My aim was to find the isotropic strain for which the volume per atom of TiC (rock salt) comes to 9.5 Å³ with an accuracy of 0.1 Å³. I did this with r2SCAN in the unnamed code. The settings available to me were -2.38, -1.19, 0, +3.02, +4.16 and +5.97 %, and no others.

The first calculation was at -1.19 %, and the result was 9.8 Å³.

Because a stretched lattice has more volume per atom, and my value was too high, I tried -2.38 % next and obtained 9.4 Å³.

That is close enough to the target of 9.5 Å³, and the search ended after two runs.